W2Te3Se (P3m1): setting the band gap by biaxial strain in the (0001) plane

Calculations with LDA, run in Elk, are used to find the biaxial strain in the (0001) plane at which W2Te3Se (P3m1) has a band gap of 0.19 eV to within 0.03 eV. The crystal structures had been relaxed beforehand with rVV10. No settings other than 0, +1.2, +2.4 and +3.6 % are available for calculation.

The first run, at 0 %, gives 0.68 eV. Too high at the first, end-of-range setting. That leaves settings on one side only. The next, +2.4 %, gives 0.32 eV. By a linear estimate the target lies at about +3.3 %. The nearest setting is +3.6 %, and it returns 0.17 eV. The run at +3.6 % gives 0.17 eV, which meets the target of 0.19 eV.